We have 11 films that contain gallium and want one with an ionisation energy of 4.950 eV, allowing 0.030 eV. Calculations with PBEsol in VASP are made for one candidate at a time. For each candidate, the table lists the band gap from earlier calculations.

| candidate | crystal structure | film | band gap (eV) |
|---|---|---|---|
| Ga3AsN2(100) | Imm2 | 6.9 Å | 1.298 |
| AlGa2N3(010) | Immm | 8.3 Å | 0.915 |
| GaIn2Sb3(11-20) | P3m1 | 9.0 Å | 0.635 |
| GaAlSb2(100) | P-4m2 | 19.6 Å | 0.531 |
| Ga2In3As5(11-20) | R3m | 8.4 Å | 0.970 |
| GaInCu2O4(11-20) | P-3m1 | 6.3 Å | 0.540 |
| Al4GaAs5(100) | I-4 | 18.0 Å | 0.634 |
| Ga4CdAs4S(11-20) | R3m | 4.0 Å | 1.694 |
| GaP(110) | zinc blende | 17.3 Å | 0.951 |
| Ga2In2As3P(010) | Cm | 6.2 Å | 0.304 |
| Ga5InN6(10-10) | P31m | 4.9 Å | 1.191 |

Earlier results for films that contain gallium show that those with a larger band gap mostly have a higher ionisation energy. We use this to guide the choice.

The search opens with GaIn2Sb3(11-20). Its ionisation energy is 4.590 eV. Too low, then, and so the next candidate should have a larger band gap. We take Ga2In3As5(11-20) (0.970 eV) and find 4.955 eV. This crystal meets the requirement, which completes the search.